Minimum direct gap among crystals of space group Cm

Which of 9 crystals of space group Cm has a minimum direct gap of 1.698 eV, within a tolerance of 0.100 eV? To answer this, the minimum direct gap is computed for each candidate in turn with PBE in VASP 6.6.1.

Earlier calculations provide the mean nearest-neighbour distance of each candidate, as listed in the following table.

| candidate | mean nearest-neighbour distance (Å) |
|---|---|
| Mg2SiGeO6 | 1.8293 |
| Y2SiGeO7 | 1.7952 |
| Al2Ga2GeO8 | 1.8442 |
| Al12Sb3As8P | 2.4884 |
| TaNb2N3 | 2.2296 |
| Al5InP6 | 2.3921 |
| YGa2InO6 | 1.9686 |
| Sc2GaIn3N6 | 2.2230 |
| GePb4Te2Se3 | 2.9430 |

In crystals of space group Cm, a larger mean nearest-neighbour distance has usually been associated with a smaller minimum direct gap. This observation, limited to crystals of space group Cm, guides the order in which candidates are examined. For Al2Ga2GeO8, the first candidate, the minimum direct gap is found to be 2.748 eV. This result is too high, so a crystal with a larger mean nearest-neighbour distance is taken next: Sc2GaIn3N6, whose mean nearest-neighbour distance is 2.2230 Å. It gives 0.781 eV. Joining the last two results by a straight line indicates a mean nearest-neighbour distance of roughly 2.0464 Å for the target. The nearest remaining candidate is YGa2InO6 (1.9686 Å), which gives 1.968 eV. The search ended without a match. The results obtained and the rule that guided the search indicate that the sought crystal would have a mean nearest-neighbour distance between 1.9686 Å and 2.2230 Å, yet none of the remaining candidates falls within that range. The closest result was that of YGa2InO6, at 1.968 eV.